This section looks for a shear modulus of 144.9 GPa, to within 5.0 GPa, among 15 crystals of three elements. The shear modulus of each candidate is computed separately with PET-OMat-S in UPET. For each candidate, the mean nearest-neighbour distance from earlier calculations is given in the table.

| candidate | structure | mean nearest-neighbour distance (Å) |
|---|---|---|
| InAg6Sn | P4/mmm | 3.0001 |
| LiAsSe2 | R-3m | 2.7373 |
| TiTa3Si2 | Fmm2 | 2.5985 |
| Ga5Sb4As | Cm | 2.6144 |
| Cr2CoPd | P4/mmm | 2.5094 |
| AlGa2Fe9 | I4/mmm | 2.4849 |
| NbCrC2 | P4/mmm | 2.1683 |
| YNbC2 | R-3m | 2.3252 |
| Si7PbC8 | P3m1 | 1.9081 |
| W3Mo2N5 | P-6m2 | 2.1769 |
| MnFeP2 | Cm | 2.2503 |
| Al4NiAu | Cccm | 2.5593 |
| ZrNiGe2 | Pmn2_1 | 2.5015 |
| SiSn2Pb | Cm | 2.7185 |
| SnPb3Te4 | Cmmm | 3.2492 |

For crystals of three elements, earlier results indicate that the shear modulus is mostly lower where the mean nearest-neighbour distance is larger. The choice of candidates follows this.

We start with SnPb3Te4, which gives 18.5 GPa. This lies below the target. With its smaller mean nearest-neighbour distance of 2.4849 Å, AlGa2Fe9 is calculated next and gives 42.0 GPa. Being below the target, this calls for a smaller mean nearest-neighbour distance. Si7PbC8, at 1.9081 Å, gives 145.7 GPa. This result lies within the tolerance, so this crystal is the one looked for.